In this exercise we ask at which strain along [100] under uniaxial stress the volume per atom of Al2Ga2SiO8 (C2/m) reaches 10.019 Å³, within 0.006 Å³. We answer the question with PBEsol calculations in VASP. For this task, the runs have been set up at -0.8, 0, +0.8 and +1.6 % and at no other settings.

The first calculation, at 0 %, yields 9.939 Å³.

Our current result is too low, and we know that stretching a crystal usually gives it more volume. This tells us which side of the range to search, and the next run, with +0.8 %, gives 9.980 Å³.

If we draw a straight line through the two most recent results, it meets the target near +1.56 %. We therefore run at +1.6 %, the closest setting we can use, and get 10.020 Å³.

That is close enough to the target of 10.019 Å³, and the search stops after three runs.